Calculations with r2SCAN, performed in VASP 6.6.1, are used to determine the pressure at which the density of Ba4Ti3O10 (Cmce) equals 6.36 g/cm³ to within 0.02 g/cm³. Within this study, a crystal can be evaluated at 0, 3, 6 and 9 GPa only.

The first run, at 0 GPa, gives 6.00 g/cm³. So far the value is too low. It is known that pressure raises the density. The search therefore moves to 3 GPa, and the result is 6.14 g/cm³. A linear estimate from the last two runs places the target near 7.7 GPa. The closest setting available is 9 GPa, which yields 6.36 g/cm³. The result lies within the tolerance, so the search is concluded.